To find the biaxial strain in its plane that gives WTeSe (single layer) an electron affinity of 3.893 eV (within 0.030 eV), I ran a series of PBEsol+SOC calculations in VASP. All structures used here come from an earlier relaxation with PBEsol. Runs can be set up at -2.4, -1.2, 0, +1.2 and +2.4 %, but not at any setting other than these.

At 0 % the result is 3.695 eV. The value is below the target. With only one point the direction is unknown, so I tried +2.4 % next, which gives 3.964 eV. The target lies between the results at 0 % and +2.4 %, so the next run is at +1.2 %, between the two. It gives 3.810 eV. No setting hits the target. The target of 3.893 eV lies between the results for +1.2 % and +2.4 %, which are neighbouring settings, but neither result is within tolerance. The closest is +2.4 %, with 3.964 eV. A straight line between the two results reaches the target at about +1.8 %.

For reference, the table below lists every run from above in the order they were run.

```
strain (%),electron affinity (eV)
0,3.695
2.4,3.964
1.2,3.810
```